# A worked example: the static permittivity of SiO2 (P3_121) as a function of the share of Si replaced by C

Suppose we need the static permittivity of SiO2 (P3_121) to be 8.5, to within 0.2. At which share of Si replaced by C does that happen? Calculations with PBEsol in VASP can tell us. Before you choose, check which settings are available. The calculations exist only for 0, 33.3, 66.7 and 100 %.

Starting at 66.7 %, the result is 6.6. The value is too low. To learn which way to move, we need a second point, so we run at 100 % and get 8.4. This result is close enough to the target of 8.5, and the search stops here after two runs.